Task: find the share of Cs replaced by K at which the lattice parameter a of Cs3ScV2O8 (P-3m1) reaches 5.96 Å, within 0.01 Å. Each trial is a PBE calculation in Quantum ESPRESSO 7.5. Runs can only be set up at the following settings: 0, 33.3, 66.7 and 100 %.

At 33.3 %, the first run gives 5.91 Å. The value is too low. One run alone does not tell the direction, so we try 100 % next and get 5.81 Å. The direction has to be reversed, so the next run is at 0 %, which yields 5.96 Å. Since this is within the tolerance, no further runs are needed. In total the search took three runs.